The aim here is to find the biaxial strain in the (0001) plane at which GaIn3Se3S (P3m1) attains a minimum direct gap of 0.36 eV, to within 0.02 eV. The minimum direct gap is computed with PBE+D3(BJ) in CP2K. Calculations are available only at the following settings: -1, -0.5, 0, +0.5 and +1 %.

Starting at -1 %, the result is 0.62 eV. With the extreme setting already giving too high a value, the search can only proceed in one direction. The next run therefore uses -0.5 %, and the value it gives is 0.53 eV. A linear estimate from the last two results places the target near +0.44 %. We therefore run at +0.5 %, the closest available setting, and obtain 0.36 eV. This meets the target of 0.36 eV within the tolerance, which concludes the search after three runs.